Finding the share of Ni replaced by Co that gives NiPt4 (I4/m) a chosen lattice parameter c

This search looks for the share of Ni replaced by Co that gives NiPt4 (I4/m) a lattice parameter c of 3.895 Å, to within 0.001 Å. Each run is an r2SCAN calculation in VASP. Runs can be made at 0, 33.3, 66.7 and 100 % only.

At 100 %, the first result is 3.899 Å.
A result that is too high at an extreme setting leaves settings on one side only. The search therefore continued with 33.3 %. This run gave 3.892 Å.
By a linear estimate, the target lies at about 62 %. The run is made at 66.7 %, the nearest possible setting. It yields 3.897 Å.
The search found no setting within the tolerance. The target of 3.895 Å falls between the results for 33.3 % and 66.7 %. No setting lies between these two. The best result is that for 66.7 %, 3.897 Å. A linear estimate puts the target at about 53 %.